For NaCoO2 (R-3m), the pressure is to be found at which the volume per atom comes to 8.730 Å³ ± 0.060 Å³. Each setting is calculated with MACE-MPA-0 in MACE. The possible settings for a run are limited to 0, 5, 10, 15 and 20 GPa, so the answer has to be found among these values.

Starting at 0 GPa, the result is 10.017 Å³.
The present result is too high, and pressure lowers the volume per atom. This points to 10 GPa as the next setting. There the value comes out at 9.200 Å³.
From the last two results a linear estimate of 15.8 GPa follows. The nearest available setting to this is 15 GPa, which gives 8.960 Å³.
A straight line through the last two runs reaches the target at about 19.8 GPa. The nearest available setting is 20 GPa, which gives 8.770 Å³.
This value satisfies the tolerance, so the protocol stops at this point.

For reference, every run from the steps above is collected here in the order it was made.

| pressure (GPa) | volume per atom (Å³) |
|---|---|
| 0 | 10.017 |
| 10 | 9.200 |
| 15 | 8.960 |
| 20 | 8.770 |